Among 14 crystals that contain indium, we look for one whose maximum instantaneous d-shell moment comes to 1.646 μB, with a tolerance of 0.030 μB. We compute the maximum instantaneous d-shell moment candidate by candidate, using PBEsol+DMFT in w2dynamics. For the geometry, we rely on a prior relaxation with r2SCAN. The calculations assume a paramagnet at 600 K.

From earlier calculations, I already know the maximum lasting d-shell moment of every candidate:

```
candidate	structure	max. lasting moment of a d shell (μB)
InNi4Ge3	Im-3m	0.05
InNiAu2	I-4m2	0.15
YInCo2	Pmma	0.91
InNi3Sn2	P6/mmm	0.04
ZrInNi2	P6_3/mmc	0.06
In2Co6CN	Fm-3m	0.50
In3Ru2Pb	Pmmm	0.10
In8CoCuPd2	I4/mmm	0.32
AlIn2Fe3Co6	Immm	2.64
In3Ni2Ag	Cmmm	0.06
In4NiPd	P4/mmm	0.04
Ti2InW	P4/mmm	0.09
In2Ni6C	Fm-3m	0.04
InAu2Pd	I-4m2	0.01
```

The choice follows a trend from earlier results. In crystals that contain indium, the maximum instantaneous d-shell moment is mostly larger when the maximum lasting d-shell moment is larger.

The first candidate is In2Co6CN, and its maximum instantaneous d-shell moment is 1.492 μB. The value falls short of the target. We therefore try YInCo2, which has a larger maximum lasting d-shell moment of 0.91 μB, and obtain 1.630 μB. This matches 1.646 μB within the tolerance, so the search ends here after two runs.